### Selecting from crystals that contain hafnium on the basis of volume per atom

Using VASP 6.6.1 at the r2SCAN level, we calculate the volume per atom of 13 crystals that contain hafnium one at a time until a value of 10.6 Å³, within 0.3 Å³, is found.

The candidates and their known values of the mean atomic mass are given in the following table.

```
candidate    structure  mean atomic mass (u)
HfCuSn           P-62m                120.25
HfTi3O8             P2                 37.51
HfSnPb2O6         P4mm                 80.76
ZrHfTi2N4         P2/m                 52.68
Hf2GeSnO8         Pmmn                 56.36
Hf2TiVO8          Imm2                 48.65
Ca3Hf3Ge2C2      P-4m2                 82.50
Hf2Cu           I4/mmm                140.18
ZrHfZn2O6        Fm-3m                 49.65
ZrHf2CN2          P3m1                 81.37
HfTa2NbV2C4         Pm                 78.32
Y2HfO5            Cmcm                 54.54
Hf2TiVO8          Pmm2                 48.65
```

Among crystals that contain hafnium, previous calculations show that a higher mean atomic mass generally accompanies a larger volume per atom. The selection is informed by this correlation.

1. We begin with Hf2TiVO8 (Pmm2), for which the volume per atom is 12.5 Å³.
2. Since the result lies above the target, the next candidate should have a lower mean atomic mass. The choice is HfTi3O8 (37.51 u), giving 10.7 Å³.

As this matches the target within the tolerance, the crystal sought has been found and the search terminates.